## Which of the crystals of space group Cmc2_1 has the wanted longitudinal speed of sound?

The goal here is to find, among 9 crystals of space group Cmc2_1, a crystal with a longitudinal speed of sound of 6.29 km/s, within 0.20 km/s. Each candidate is calculated separately with PBE in VASP. For each candidate we already have the mean nearest-neighbour distance from previous calculations:

```
candidate	mean nearest-neighbour distance (Å)
Al2InAs3	2.510
CsKTe3	3.210
Si2As2O	1.955
Ti2N2O	1.859
CsKSe3	2.845
Al2InN3	1.950
Al2InP3	2.411
Si2N2O	1.677
Si2P2O	1.896
```

The choice of candidate is guided by earlier results for crystals of space group Cmc2_1, in which a larger mean nearest-neighbour distance mostly came with a lower longitudinal speed of sound.

1. A first calculation for Al2InAs3 gives 4.96 km/s.
2. Too low. The next choice is Al2InP3, with a smaller mean nearest-neighbour distance of 2.411 Å, and it yields 6.32 km/s.

This result meets the tolerance, so this crystal is the one we wanted.